Using AM05 in Quantum ESPRESSO 7.5, we calculate the minimum direct gap of 12 crystals that contain indium one by one until one reaches 0.83 eV, within 0.10 eV. Before these calculations, the structures had been relaxed with another method, r2SCAN. The mean atomic mass of each candidate is already known and is listed in the table below.

```
candidate         mean atomic mass (u)
InF3 (R-3c)                      42.95
Al5In3Sb8 (P3m1)                 90.84
Sc2GaInO6 (R3)                   37.04
Sc2Ga2InN5 (R3m)                 41.42
GaIn2SbP2 (Imm2)                 80.51
InAlN2 (Pna2_1)                  42.45
Al2InAs3 (P3m1)                  65.59
Sc5InN6 (C2/m)                   35.30
Sc2AlIn2N5 (R3m)                 41.66
Sc2GaIn2N5 (R3m)                 45.93
AlIn2N3 (Immm)                   49.77
Ga2InN3 (R3)                     49.38
```

For crystals that contain indium, previous results suggest a simple guide: where the mean atomic mass is higher, the minimum direct gap is mostly smaller. The candidates are picked with this in mind.

1. The search starts with Sc2Ga2InN5, which gives 2.03 eV.
2. That is too high, so the next candidate has a higher mean atomic mass: Al2InAs3, with 65.59 u. It gives 0.78 eV.

That is within the tolerance of the target, and this crystal is the one we wanted.